The aim here is to find the thickness of a film with (010) faces at which Zn3HgS4 (Cm) has a band gap of 2.16 eV, to within 0.04 eV. The runs were done with PBEsol in VASP. Calculations are available only at the following settings: 3.9, 5.8, 7.7 and 9.6 Å.

A first calculation at 9.6 Å yields 1.80 eV. The first run sat at one end of the available settings and its value came out too low. That leaves only the settings on one side, so the next run uses 7.7 Å, which gives 1.98 eV.

Still short of the target, though in the right direction. A run further along, at 5.8 Å, yields 2.14 eV. The run at 5.8 Å gives 2.14 eV, which lies within tolerance of the target, so the search stops after three runs.